Among 14 crystals of space group I4/mmm, I'm looking for one whose maximum zone-centre phonon frequency without LO shift comes to 329.6 cm⁻¹, within 20.0 cm⁻¹. Method: LDA in CP2K 2026.2, one candidate per run. The table lists the mean nearest-neighbour distance of each candidate, known from previous calculations.

\begin{tabular}{lr}
\hline
candidate & mean nearest-neighbour distance (Å) \\
\hline
YC2 & 1.6586 \\
Zn2Sn3O5 & 2.0565 \\
VCo2Si2 & 2.2762 \\
Ge3SeS2 & 2.6324 \\
SnPb2SeS2 & 2.8867 \\
Ti2Ag & 2.7817 \\
Cr2Tl & 2.5149 \\
LaCd4 & 2.8839 \\
Zr2N2O & 2.0202 \\
Ge3Te2S & 2.7386 \\
LaNi2Ge2 & 2.5036 \\
Ca4Sb2O & 2.6258 \\
Y2BiO2 & 2.4467 \\
Bi2SeO2 & 2.5013 \\
\hline
\end{tabular}

Among crystals of space group I4/mmm, a larger mean nearest-neighbour distance has mostly gone with a lower maximum zone-centre phonon frequency without LO shift in earlier results, so the search uses that as a guide.

1. Zr2N2O goes first and comes out at 778.5 cm⁻¹.
2. Too high. Going to a larger mean nearest-neighbour distance, I picked Y2BiO2 (2.4467 Å), which gives 559.4 cm⁻¹.
3. The result is above the target, so the next candidate should have a larger mean nearest-neighbour distance. Ge3SeS2 has 2.6324 Å and comes out at 196.9 cm⁻¹.
4. A straight line through the last two results puts the target at a mean nearest-neighbour distance of about 2.5644 Å. Among the remaining candidates, Cr2Tl comes nearest, at 2.5149 Å. It gives 338.5 cm⁻¹.

That is the one. Finished after four runs.